The aim is to find, among 11 crystals that contain carbon, one with a mean nearest-neighbour distance of 2.258 Å within 0.020 Å. Candidates are calculated one after the other with PET-MAD-S 1.6 in UPET.

Each candidate's mean atomic mass is known beforehand and is given here.

```
candidate            mean atomic mass (u)
Ta5NbV2C8 (P2/m)                     74.7
Sc3CoC4 (Immm)                       30.2
HfSi5Ge3C3 (P3m1)                    47.7
ScTaC2 (R-3m)                        62.5
CaCdC2O6 (R-3)                       27.3
Nb2Si2CN (P4mm)                      44.7
ZrHf2C2N (I4mm)                      81.0
Zr5Ge3PbC3 (P3m1)                    76.4
La3Sc3In2C2 (P-4m2)                  80.5
Ge3C (Cm)                            57.5
TaNb2C3 (R32)                        67.1
```

For crystals that contain carbon, earlier results indicate that the mean nearest-neighbour distance is mostly larger where the mean atomic mass is higher. The choice of candidates follows this. Starting with La3Sc3In2C2, the result is 2.599 Å. Above the target, the search moves to a lower mean atomic mass and takes Ge3C (57.5 u). This gives 2.106 Å. A linear estimate from the last two results places the target near a mean atomic mass of 64.6 u. The closest remaining candidate is ScTaC2, at 62.5 u, with 2.250 Å. This crystal satisfies the tolerance and is the one looked for, and the search concludes after three runs.